Selection among crystals that contain zinc by band gap

This section searches 10 crystals that contain zinc for a band gap of 2.20 eV within 0.10 eV, calculating one candidate at a time with HSE03 in VASP 6.6.1. Structural relaxation preceded the calculations and was carried out with PBEsol. The candidates are listed below with their mean atomic mass, which is known beforehand.

```
candidate,structure,mean atomic mass (u)
ZnTe,wurtzite,96
Zn2HgTe2Se,I-4m2,111
Zn4HgTe2Se3,R3m,95
ZnF2,rutile,34
ZnS,zinc blende,49
K4ZnP2,R-3m,41
ZnSiO3,Cm,28
Mg5ZnO6,P31m,24
Zn2Ga2CdO6,R3m,44
ZnO,wurtzite,41
```

In earlier results for crystals that contain zinc, the mean atomic mass and the band gap mostly move in opposite directions, a higher mean atomic mass corresponding to a smaller band gap. This trend directs the search.

1. The search begins with Zn2HgTe2Se. Its band gap is 0.93 eV.
2. Being below the target, the result points to a crystal with a lower mean atomic mass. For ZnTe, with 96 u, the calculation gives 2.12 eV.

With 2.12 eV, ZnTe satisfies the target, and the search is complete after two runs.